**Which strain along [010] under uniaxial stress gives FeTe2 (Pnnm) the right mean nearest-neighbour distance**

The question here is at which strain along [010] under uniaxial stress the mean nearest-neighbour distance of FeTe2 (Pnnm) reaches 2.5268 Å, within 0.0020 Å. We'll answer it with PBE calculations in the unnamed code. We can only run it at -2, -1, 0, +1 and +2 %, so those are the settings to pick from.

At 0 %, the result is 2.5582 Å. We know that stretching a crystal usually moves its atoms apart. With the current value too high, the sensible next step is -2 %, and that gives 2.5264 Å. That lands inside the tolerance around the target of 2.5268 Å, so we stop.